A search was made for the pressure at which the bulk modulus of Au (fcc) equals 193.81 GPa to within 3.00 GPa, using PBEsol as implemented in Quantum ESPRESSO. Calculations are available only at 0, 3, 6 and 12 GPa, so the search is confined to these settings.

The search begins at 0 GPa, where the value is 176.60 GPa.

With the first run placed at one end of the range of settings and its result too low, the remaining candidates all lay on one side, and the following run, at 6 GPa, gave 210.46 GPa.

A linear estimate based on the two most recent runs places the target near 3.0 GPa, so the next calculation is made at 3 GPa, the closest available setting. It yields 193.74 GPa.

That result falls within the tolerance, which brought the search to an end.